Suppose a maximum zone-centre phonon frequency without LO shift of 609.3 cm⁻¹ is required, within 100.0 cm⁻¹. Which of 10 crystals of space group P-1 that contain oxygen provides it? We calculate candidates one at a time, using SevenNet with SevenNet-0.

Earlier calculations give the following values of mean nearest-neighbour distance for the candidates.

<table>
<tr><th>candidate</th><th>mean nearest-neighbour distance (Å)</th></tr>
<tr><td>BaGe2O5</td><td>1.92</td></tr>
<tr><td>ZnGe2O5</td><td>1.83</td></tr>
<tr><td>Nb4AgBiO12</td><td>1.92</td></tr>
<tr><td>K4TeO5</td><td>2.25</td></tr>
<tr><td>SrGe2O5</td><td>1.89</td></tr>
<tr><td>Sb4S5O5</td><td>2.17</td></tr>
<tr><td>ZrTi2NbO8</td><td>2.00</td></tr>
<tr><td>Ta4S5O5</td><td>2.07</td></tr>
<tr><td>MgAs2H4O8</td><td>1.35</td></tr>
<tr><td>SrAs2H4O8</td><td>1.37</td></tr>
</table>

Here we rely on earlier results for crystals of space group P-1 that contain oxygen, in which a larger mean nearest-neighbour distance mostly goes together with a lower maximum zone-centre phonon frequency without LO shift.

A first calculation on Ta4S5O5 returns 804.2 cm⁻¹.

Too high, then. Next is Sb4S5O5, whose mean nearest-neighbour distance of 2.17 Å is larger, and it yields 901.2 cm⁻¹.

The value for Sb4S5O5 went the wrong way, which shows that mean nearest-neighbour distance alone does not decide the outcome. We go on. To bring the result down, the search picks a crystal with a larger mean nearest-neighbour distance: K4TeO5 (2.25 Å). It gives 638.1 cm⁻¹.

Here we have found the crystal in question, and no further run is needed.